## Which thickness of a film with (110) faces gives InAs (zinc blende) the minimum direct gap we want?

The task is to find the thickness of a film with (110) faces at which InAs (zinc blende) has a minimum direct gap of 0.843 eV, within 0.006 eV. I use PBEsol in GPAW for the calculations. Keep in mind that the calculations cover just 6.4, 8.6, 10.7 and 12.9 Å. Values in between were not computed.

Starting at 12.9 Å, I obtain 0.554 eV.

Because the first setting was already the last one available in its direction, a value that is too low leaves me with one side to search. I pick 8.6 Å and obtain 0.842 eV.

This meets the target of 0.843 eV within the tolerance, and the search stops.